This search concerns Li2AgBi (F-43m). We want its lattice parameter a to come to 6.62 Å, within 0.01 Å, by choosing the share of Bi replaced by Sb. Each setting is calculated with r2SCAN in the unnamed code. The calculations can be done only at 0, 25, 50, 75 and 100 %.

At 50 %, the first run gives 6.70 Å. We are above the target. With one run, the trend is unknown. The next run is at 75 % and gives 6.66 Å. A linear estimate from the last two runs points to about 100 %. We take the nearest setting, 100 %. The result is 6.62 Å. The value lies within the tolerance. We stop after three runs.